## Which of the crystals that contain oxygen has the wanted minimum direct gap

Among 12 crystals that contain oxygen, we search for a minimum direct gap of 2.45 eV, with a tolerance of 0.06 eV. The minimum direct gap is calculated for one candidate after another, with vdW-DF in SIESTA 5.4.2. The structures used here come from an earlier relaxation with PBE+D3(BJ). The mean atomic mass of each candidate is already known. It is listed below.

```
candidate         mean atomic mass (u)
CdSiO3 (C2/m)                    37.70
ZnSn5O6 (Pmm2)                   62.91
LaBiS2O (P4/nmm)                 85.60
AlInO3 (R3m)                     37.96
MgSnO3 (P4mm)                    38.20
HgSiO3 (C2/m)                    55.33
YAlO3 (R3m)                      32.78
CrMoO6 (Pm)                      30.49
CdSn5O6 (Cm)                     66.83
MgSn3O4 (Amm2)                   55.55
MgTiO3 (P4mm)                    24.03
MgGeO3 (P4mm)                    28.99
```

I used a trend from earlier results for crystals that contain oxygen. In these, a higher mean atomic mass mostly comes with a smaller minimum direct gap.

For CrMoO6, the first candidate, we get 2.37 eV. The value is too low, so the next crystal needs a lower mean atomic mass. We try MgGeO3 (28.99 u) and get 2.43 eV. This is within the tolerance. So this crystal is the one, found after two runs.